## Which of the crystals that contain gallium has the wanted band gap

Which of 13 crystals that contain gallium has a band gap of 1.27 eV, within 0.05 eV? To find out, we calculate the band gap with LDA in CP2K for one candidate after another.

We already have the mean nearest-neighbour distance of every candidate from earlier calculations. These values are:

\begin{tabular}{lr}
\hline
candidate & mean nearest-neighbour distance (Å) \\
\hline
Ga2PN (R3m) & 2.05 \\
Ga7InTe3Se5 (P3m1) & 2.50 \\
GaBN2 (P3m1) & 1.64 \\
GaIn2 (Cmcm) & 3.02 \\
GaAlSb2 (Cm) & 2.63 \\
YAl2Ga2InP6 (Cm) & 2.38 \\
ScGaTe2H2 (Pmm2) & 2.20 \\
AlGaInN3 (Imm2) & 1.95 \\
Ga2AsP (I-42d) & 2.37 \\
Ga2S3 (P-3m1) & 2.38 \\
GaInSb2 (P-4m2) & 2.68 \\
GaIn2P3 (Cm) & 2.42 \\
CaGa2 (R-3m) & 2.65 \\
\hline
\end{tabular}

Among crystals that contain gallium, a larger mean nearest-neighbour distance has mostly gone with a smaller band gap in earlier results. We use this to pick the next candidate.

Starting with Ga2AsP, we obtain 1.08 eV. Too low. Moving to a smaller mean nearest-neighbour distance, the search takes ScGaTe2H2, at 2.20 Å, which returns 0.00 eV. With ScGaTe2H2 the value moved the wrong way, despite its mean nearest-neighbour distance. Other factors matter too, and the search goes on. Since the value falls short of the target, GaBN2 was taken next because of its smaller mean nearest-neighbour distance of 1.64 Å. The result is 3.47 eV. A linear estimate from the last two results points to a mean nearest-neighbour distance of about 2.00 Å. The closest candidate left is Ga2PN, at 2.05 Å. It gives 0.00 eV. A straight line through the two latest results meets the target at a mean nearest-neighbour distance of about 1.90 Å, so the next candidate is AlGaInN3, at 1.95 Å. It yields 1.30 eV. This is the crystal we were looking for, and the search ends here.